In (fcc): solving for the volume per atom at a wanted pressure

Question: at what volume per atom does the pressure of In (fcc) reach 2.5 GPa, within 0.4 GPa? I answered this with RPBE calculations in the unnamed plane-wave code. The setting can only take the values 25.326, 26.477, 27.628, 28.779, 29.93, 31.081 and 32.233 Å³.

First run, at 28.779 Å³: 0.0 GPa. The last value is too low, and a smaller volume means a higher pressure. The next setting is therefore 27.628 Å³, with a result of 1.4 GPa. A straight-line estimate through the last two runs gives about 26.7 Å³. Running the nearest setting, 26.477 Å³, yields 3.2 GPa. Neither 26.477 Å³ nor 27.628 Å³ gets within the tolerance, although the two are neighbours and their results enclose 2.5 GPa. Closest: 26.477 Å³ (3.2 GPa). If the value varied linearly between them, the target would be reached at about 26.9 Å³.